**The volume per atom of Zn6WO8 (Fm-3m) as a function of pressure**

Problem: determine the pressure that gives Zn6WO8 (Fm-3m) a volume per atom of 10.04 Å³ ± 0.03 Å³. Method: LDA, as run in Quantum ESPRESSO 7.5. Calculations are available only at the following settings: 0, 2, 4, 6 and 8 GPa.

The first run, at 0 GPa, gives 10.43 Å³.

The current value is too high, and pressure lowers the volume per atom. Accordingly, 4 GPa is chosen next. It gives 10.15 Å³.

A linear estimate gives about 5.6 GPa. The next run uses the nearest available setting, 6 GPa, and yields 10.03 Å³.

This is within the tolerance, so the search ends.